Targeting a prescribed transverse strain of MoN (P6_3mc) via the strain along [0001] under uniaxial stress

Calculations with PBEsol (VASP) are used to find the strain along [0001] under uniaxial stress that brings the transverse strain of MoN (P6_3mc) to -0.4 %, within 0.1 %. Calculations are available only at the following settings: -3, -1.5, +1.5 and +3 %.

The first run, at -3 %, gives 1.0 %. It is known that a crystal that is stretched in one direction usually shrinks across it. As the value so far is too high, the search moves to +1.5 %, which gives -0.4 %. The target of -0.4 % is thus reached within tolerance after two runs.